Screening crystals that contain zinc for a target band gap

Which of 12 crystals that contain zinc has a band gap of 2.891 eV, within 0.100 eV? We calculate the band gap with LDA in CP2K 2026.2, one candidate at a time. All calculations start from structures relaxed beforehand with PBE. Each candidate comes with a known mean atomic mass, shown in this table.

| candidate | structure | mean atomic mass (u) |
|---|---|---|
| Ca2ZnCdO4 | Pm | 40 |
| MgZn3O4 | Amm2 | 36 |
| Zn4CdSe5 | I-4m2 | 77 |
| Zn2SiGeN4 | Pc | 36 |
| MgZnCdO3 | Cm | 42 |
| ZnSO4 | Pnma | 27 |
| Sc2ZnO4 | spinel | 31 |
| TiZnO3 | R-3 | 32 |
| Zn4GaInO7 | P6_3/mmc | 43 |
| Zn2CrFe | P4/mmm | 60 |
| MgZn4Se4S | R3m | 63 |
| Zn3Cd3Se2C2 | Cmm2 | 72 |

We pick candidates with one trend in mind. In earlier results for crystals that contain zinc, a higher mean atomic mass mostly came with a smaller band gap.

We start with Ca2ZnCdO4. Its band gap is 1.359 eV.

Since we are below the target, we move to a lower mean atomic mass and try ZnSO4, with a mean atomic mass of 27 u. This gives 3.579 eV.

Fitting a straight line through the last two results, the target lies near a mean atomic mass of 31 u. So we try Sc2ZnO4, with a mean atomic mass of 31 u, and obtain 2.830 eV.

This is within the tolerance, so this crystal is the one we were looking for.